### Search over the pressure for a desired density of ScAs (rock salt)

This search looks for the pressure that brings the density of ScAs (rock salt) to 5.4 g/cm³, with a tolerance of 0.1 g/cm³, using PBEsol calculations run in the unnamed plane-wave code. Only the settings 0, 2, 4 and 8 GPa were available for the runs.

The initial setting is 0 GPa, and it gives 5.0 g/cm³. Because pressure raises the density, a result that is too low tells us which side of the range to try next. We therefore choose 4 GPa and obtain 5.2 g/cm³. From a straight line through the latest two values, the target falls at roughly 8.0 GPa. Running the nearest setting, 8 GPa, gives 5.4 g/cm³. This lies within the tolerance, which completes the search.